## A hunt through crystals that contain titanium for a given formation energy

Which of 11 crystals that contain titanium has a formation energy of -0.65 eV/atom, within 0.10 eV/atom? We calculate the formation energy of one candidate at a time with MACE-MPA-0 in MACE 0.3.16.

From earlier calculations, the mean nearest-neighbour distance of each candidate is known. The values are as follows.

```
candidate    structure  mean nearest-neighbour distance (Å)
CaTiO3            Amm2                                1.976
La2TiZnO6          R-3                                2.068
LiTiSnBiO6          R3                                2.048
TiSbO3             R3m                                2.017
BaTi2SnO6         Pmm2                                2.001
SrMgTi2O6        I-42m                                2.054
Ti2Sn3O10     P4_2/mnm                                2.003
TiTe           WC type                                2.794
ZrHfTiSiO8       I-4m2                                1.800
Hf3Ti2Nb2C7       Imm2                                2.241
TiSiO4            Ima2                                1.690
```

Earlier data on crystals that contain titanium suggest that the mean nearest-neighbour distance and the formation energy rise together: a larger mean nearest-neighbour distance mostly comes with a higher formation energy. The choice of candidates follows this.

For TiSiO4, the first candidate, the calculation returns -3.03 eV/atom. Since the value lies below the target, we choose Hf3Ti2Nb2C7 for its larger mean nearest-neighbour distance, 2.241 Å. Its result is -0.84 eV/atom. The result falls short. The next candidate, TiTe, has a larger mean nearest-neighbour distance of 2.794 Å and yields -0.60 eV/atom. This crystal fits the target, and the search finishes after three runs.